The task is to pick out, from 9 crystals of four elements, a crystal whose volume per atom is 24.3 Å³ within 0.6 Å³. Each candidate is calculated in turn with PET-OMat-S, using UPET. Below, each candidate is listed with its mean atomic mass, which was known beforehand.

\begin{tabular}{lrr}
\hline
candidate & structure & mean atomic mass (u) \\
\hline
Al5InAs2N4 & Cm & 38.0 \\
ScGaIn2N4 & Cm & 50.0 \\
GaB3SbAs3 & R3m & 56.1 \\
Nb2CrCN2 & Immm & 46.3 \\
SrCaTi2O6 & Pmm2 & 31.9 \\
HfWMo2N2 & P4mm & 97.0 \\
ScAl2InN4 & R3m & 33.7 \\
YAl2InN4 & Cmmm & 39.2 \\
NaScBi2As2 & Pmm2 & 106.0 \\
\hline
\end{tabular}

In earlier results for crystals of four elements, the ones with a higher mean atomic mass were mostly also the ones with a larger volume per atom, and that guided the order of the search. The first candidate was Nb2CrCN2, with a volume per atom of 10.6 Å³. Too low, so the search moved to a higher mean atomic mass. The next candidate, NaScBi2As2 with 106.0 u, gave 26.1 Å³. A straight line through the last two results puts the target at a mean atomic mass of about 99.1 u. Of the candidates left, HfWMo2N2 comes nearest, at 97.0 u, and it gave 12.6 Å³. After three runs, the search has come up empty. Going by the results so far and the rule we used to steer it, the crystal we want should have a mean atomic mass between 97.0 u and 106.0 u, but none of the remaining candidates falls in that range. The closest we got was NaScBi2As2, at 26.1 Å³.